At which shear strain between [0001] and [1-100] does the mean nearest-neighbour distance of IrRu (R-3m) come to 2.7087 Å, within 0.0020 Å? Calculations with LAK in VASP answer this. The set of permitted settings is 0, +1.2, +2.4 and +3.6 %. Runs outside this set are not possible.

A first calculation at +3.6 % returns 2.7055 Å. Result of the first run, made at an extreme setting: too low. This leaves settings on one side only. +2.4 % is run next and gives 2.7131 Å. The results for the adjacent settings +2.4 % and +3.6 % enclose 2.7087 Å, yet each lies outside the tolerance. The closest result belongs to +3.6 % and amounts to 2.7055 Å. Joining the two results by a straight line gives an estimate of about +3.1 % for the target.